**Ga2B3As2N3 (Cm): pressure required for a target mean nearest-neighbour distance**

The task is to find the pressure that brings the mean nearest-neighbour distance of Ga2B3As2N3 (Cm) to 1.737 Å, within 0.001 Å, with PBEsol calculations in CP2K. Runs could be performed at 0, 2, 4 and 6 GPa and at no other settings.

The initial run at 0 GPa yields 1.746 Å. The result is too high, and because pressure usually brings the atoms closer together, the search moves to 4 GPa, where the value is 1.737 Å. The search thus ends after two runs, the target of 1.737 Å being met within the tolerance.